For MoS2 (R3m), the band gap depends on pressure. Which value gives 1.09 eV, within 0.01 eV? HSE06@PBE calculations in GPAW decide. The geometry was not relaxed here. That step used PBE+D3(BJ) beforehand. The choice of settings is fixed. Calculations can be done at 0, 0.5, 1, 1.5 and 2 GPa, and at no other values.

We start at 0 GPa. The result is 1.25 eV. The first run used the setting at one end of the range. Its result was too high. Only settings on one side remain, so 1 GPa comes next. It gives 1.17 eV. The linear estimate from the last two runs is 2.00 GPa. Nearest to that is 2 GPa, which gives 1.09 eV. This is within the tolerance. The search ends.